**Matching a target maximum zone-centre phonon frequency without LO shift within crystals of three elements**

Among 10 crystals of three elements, we searched for one with a maximum zone-centre phonon frequency without LO shift of 332.91 cm⁻¹, within 20.00 cm⁻¹, calculating the maximum zone-centre phonon frequency without LO shift with PBEsol in VASP 6.6.1 for one candidate at a time.

Prior calculations supplied the volume per atom for the candidates, which is tabulated as follows.

```
candidate,structure,volume per atom (Å³)
B6Sb5P,P31m,16.65
Ba3GeS4,Pm-3m,29.66
InAgSe2,I-42d,27.31
Ti2VC3,Immm,9.48
Hf3Sn3N8,R3,15.13
Si2SnN4,P2_1/m,12.33
K4Br3Cl,Im-3m,29.48
BaAlPb,P-6m2,32.48
InCuO2,R-3m,13.69
Zn4SeS3,Pmm2,19.99
```

Earlier results for crystals of three elements showed that those with a larger volume per atom mostly had a lower maximum zone-centre phonon frequency without LO shift. This trend guided the choice of candidates.

The calculation for Ti2VC3, the first candidate, yielded 695.63 cm⁻¹. To lower the result, we selected Zn4SeS3, whose volume per atom of 19.99 Å³ was larger, and obtained 328.32 cm⁻¹. The search among crystals ended here, as this candidate matched the target within the tolerance.